### Data on crystals of space group F-43m that contain palladium: selection by elastic constant C11

A crystal with an elastic constant C11 of 87.89 GPa, to within 3.00 GPa, is to be found among 12 crystals of space group F-43m that contain palladium. Each candidate is calculated in turn with PET-MAD-S 1.6 in UPET 0.3.1. Listed below, for each candidate, is the mean nearest-neighbour distance as obtained in earlier calculations.

<table>
<tr><th>candidate</th><th>mean nearest-neighbour distance (Å)</th></tr>
<tr><td>Cu4PdSn</td><td>2.5722</td></tr>
<tr><td>TiGaAgPd</td><td>2.7251</td></tr>
<tr><td>TiAgPdSi</td><td>2.6935</td></tr>
<tr><td>AlAg2Pd</td><td>2.7459</td></tr>
<tr><td>AlCuAgPd</td><td>2.6464</td></tr>
<tr><td>InCuAgPd</td><td>2.7480</td></tr>
<tr><td>CuAgPdBi</td><td>2.8606</td></tr>
<tr><td>CuAgPdGe</td><td>2.6711</td></tr>
<tr><td>TiInAgPd</td><td>2.8098</td></tr>
<tr><td>CuAgPdSb</td><td>2.7985</td></tr>
<tr><td>TiAlAgPd</td><td>2.7321</td></tr>
<tr><td>CuAgPdSn</td><td>2.7640</td></tr>
</table>

Earlier results for crystals of space group F-43m that contain palladium show that those with a larger mean nearest-neighbour distance mostly have a lower elastic constant C11. This was used to guide the choice of candidates. The first candidate is Cu4PdSn, and its elastic constant C11 comes out as 160.73 GPa. The last value lies above the target. Moving to a larger mean nearest-neighbour distance, CuAgPdSb (2.7985 Å) is calculated, and 77.31 GPa is obtained. A straight line through the last two results puts the target at a mean nearest-neighbour distance of about 2.7698 Å. Of the remaining candidates, CuAgPdSn comes closest with 2.7640 Å, and it gives 100.02 GPa. The search is concluded without a match. From the results obtained and the rule used to guide the search, the wanted crystal is expected to have a mean nearest-neighbour distance between 2.7640 Å and 2.7985 Å, but none of the untried candidates falls within this interval. The closest value found was that of CuAgPdSb, 77.31 GPa.